## Screening crystals of three elements for a target longitudinal speed of sound

The search covered 13 crystals of three elements, and the aim was a longitudinal speed of sound of 8.46 km/s, within 0.20 km/s. The longitudinal speed of sound was obtained for each candidate in turn with GFN1-xTB in tblite. The table below lists the mean atomic mass of the candidates, which was known before the search began.

```
candidate  structure  mean atomic mass (u)
TaSi5C6         P3m1                 32.79
Al3As2P       Cmc2_1                 43.63
SiGeSn2         P3m1                 84.53
Ga3AlAs4       P-4m2                 66.98
Si4GeSn         C222                 50.61
TiSi5N8         R-3m                 21.45
Si6GeSn5          Cm                 69.56
In3AsP2        I-4m2                 80.22
ScIn5N6         P31m                 58.59
Ru3PbO8         C2/m                 53.20
Al5As2P3        Imm2                 37.77
Al3GaP4           Pm                 34.32
In3AsP2         Pmm2                 80.22
```

Previous results had indicated that, among crystals of three elements, a higher mean atomic mass usually meant a lower longitudinal speed of sound, and candidates were chosen with this in view.

The first crystal calculated was In3AsP2 (Pmm2). Its longitudinal speed of sound came out at 4.24 km/s.

Since the result was too low, the search moved to TaSi5C6, a crystal with a lower mean atomic mass of 32.79 u. Its value was 8.34 km/s.

This crystal was therefore the one sought, and the search ended after two runs.